For TiTaNb2Cu4 (P4mm), the volume per atom should be 14.40 Å³, within 0.06 Å³. Which pressure gives this? PBEsol calculations in VASP are used to find out. The available settings are 0, 4, 8 and 16 GPa, and no others.

We begin at 4 GPa and get 14.25 Å³.

The current value is too low. Physics tells us that pressure lowers the volume per atom. This points to 0 GPa, which gives 14.57 Å³. No available setting hits 14.40 Å³. It lies between the results for 0 GPa and 4 GPa, and both are outside the tolerance. The best is 4 GPa, with 14.25 Å³. A straight line between the two results gives about 2.1 GPa.